Change in volume per atom among sulfur-doped crystals

Problem: find one of 12 sulfur-doped crystals with a change in volume per atom of 2.1 %, allowing 0.3 %. Calculations use PBEsol in the unnamed plane-wave code, one candidate at a time.

From earlier calculations, the candidates have the following distance to the site's neighbours:

| candidate | crystal structure | defect | mean distance to neighbours (Å) |
|---|---|---|---|
| Ti4MoN5 | C2/m | S-doped, cell of 30 atoms | 2.3663 |
| Al2Ga2InAs5 | R3m | S-doped, cell of 40 atoms | 2.4751 |
| K4BrCl3 | R-3m | S-doped, cell of 32 atoms | 3.2166 |
| Sr2SnO4 | Cmce | S-doped, cell of 28 atoms | 2.4602 |
| MgGeN2 | R-3m | S-doped, cell of 28 atoms | 2.3450 |
| TiTaCN | R3m | S-doped, cell of 28 atoms | 2.3968 |
| Ta4N5 | I4/m | S-doped, cell of 36 atoms | 2.4282 |
| La3SnO3 | C2/m | S-doped, cell of 28 atoms | 2.7904 |
| TaNbMo4P6 | Cm | S-doped, cell of 24 atoms | 2.4620 |
| Al5GaAs6 | Pmm2 | S-doped, cell of 48 atoms | 2.4623 |
| CaMoO4 | I4_1/a | S-doped, cell of 24 atoms | 2.1747 |
| PdTe2 | CdI2 type | S-doped, cell of 54 atoms | 2.4829 |

For sulfur-doped crystals, earlier results indicate that the change in volume per atom is mostly smaller where the distance to the site's neighbours is larger. The choice of candidates follows this trend.

1. The first candidate is S-doped Ti4MoN5. Its change in volume per atom comes out as 3.9 %.
2. This result is too high. A crystal with a larger distance to the site's neighbours is tried next. That is S-doped PdTe2, with a distance to the site's neighbours of 2.4829 Å. It gives -0.7 %.
3. Drawing a straight line through the last two points gives a target distance to the site's neighbours of about 2.4119 Å. The candidate closest to this is S-doped TiTaCN, with 2.3968 Å. It yields 3.3 %.
4. Linear estimate from the last two points: a distance to the site's neighbours of about 2.4226 Å. The closest remaining candidate is S-doped Ta4N5, at 2.4282 Å, which gives 2.1 %.

This is the required crystal. The search took four runs.